## Which of the crystals that contain tellurium has the wanted effective electron mass: work so far

Among 8 crystals that contain tellurium, we want one with an effective electron mass of 0.098 mₑ, accepting a deviation of up to 0.020 mₑ. The candidates are run one by one with mBJ in VASP. Before these calculations, the structures had already been relaxed with r2SCAN. Earlier calculations already give the minimum direct gap for every candidate. These values are collected here.

```
candidate,minimum direct gap (eV)
MgCdTe2 (P3m1),2.253
CaAlInTe2S2 (C2),3.024
ZnHgTeS (P3m1),0.367
ZnCdTe2 (P3m1),1.868
Zn3Te2S (Cmc2_1),2.790
Mg5TeSe4 (I-4m2),3.256
Mg6TeSO12 (R-3),5.021
Cd2PbTe2Se (Imm2),1.889
```

We let earlier results guide the search. For crystals that contain tellurium, those with a larger minimum direct gap have mostly shown a larger effective electron mass. The search begins with MgCdTe2, with an effective electron mass of 0.188 mₑ. Too high. We therefore moved to a smaller minimum direct gap and took ZnCdTe2, with 1.868 eV. It yields 0.160 mₑ. That is too high, so the next candidate should have a smaller minimum direct gap. We chose ZnHgTeS, whose minimum direct gap is 0.367 eV, and it gives 0.103 mₑ. That matches the target of 0.098 mₑ within the tolerance, and the search ends after three runs.